I look for an ionisation energy of 4.347 eV, within 0.060 eV, among 8 films that contain carbon. Each candidate is calculated separately with LDA in Quantum ESPRESSO. I relaxed all crystal structures with r2SCAN before these calculations.

Earlier calculations give the band gap of each candidate:

```
candidate      crystal structure             film  band gap (eV)
LiHC2O2(010)                 P-1           14.1 Å          2.938
Si6GeC(11-20)                R3m            3.7 Å          0.551
K2PtC2(11-20)              P-3m1           10.2 Å          0.610
SiC(100)                    C2/m           14.9 Å          0.544
SnC(110)             zinc blende  8.9 Å, H-capped          1.748
CsCN(010)                   Amm2           14.4 Å          4.150
CsCSN(100)                  Pnma           15.9 Å          4.038
Al2CO(11-20)               P-6m2            8.6 Å          2.269
```

For films that contain carbon, I know from earlier results that the ionisation energy is mostly higher when the band gap is larger. I pick candidates accordingly.

1. CsCSN(100) comes first. It gives 5.729 eV.
2. That is above the target. Next is Al2CO(11-20), with a smaller band gap of 2.269 eV. Result: 5.349 eV.
3. Too high. Moving to a smaller band gap, the next choice is Si6GeC(11-20) (0.551 eV), which yields 5.172 eV.
4. The result is above the target, so the next pick has a smaller band gap. That is SiC(100), with 0.544 eV, and it gives 4.387 eV.

This crystal fits, which ends the search.